At which biaxial strain in the (0001) plane does the mean nearest-neighbour distance of LuY2ScO6 (P3m1) reach 2.219 Å, within 0.001 Å? This is answered by calculations with PBE in VASP. Calculations are available only at the following settings: -0.75, 0, +0.75 and +1.5 %.

At +1.5 %, the starting point, the result is 2.230 Å.
Result so far: too high. Physical basis for the next step: stretching a crystal usually moves its atoms apart. Next setting: 0 %, giving 2.219 Å.
This agrees with the target of 2.219 Å to within the tolerance, which ends the search after two runs.